Which pressure gives AuSb2 (Pa-3) a lattice parameter a of 6.621 Å, to a tolerance of 0.009 Å? Runs with PET-OMAD-S in UPET settle the question. Calculations are available at the following settings only: 0, 2, 4 and 8 GPa.

Starting at 0 GPa, one obtains 6.672 Å. The search has so far produced a value that is too high. Because pressure usually shortens the lattice parameters, it proceeds to 4 GPa, where the result is 6.576 Å. From the last two runs, a linear estimate puts the target at about 2.1 GPa. At 2 GPa, the nearest setting to this, the result is 6.622 Å. That result lies within the tolerance, and the search is complete.

The complete sequence of runs is tabulated below.

| pressure (GPa) | a (Å) |
|---|---|
| 0 | 6.672 |
| 4 | 6.576 |
| 2 | 6.622 |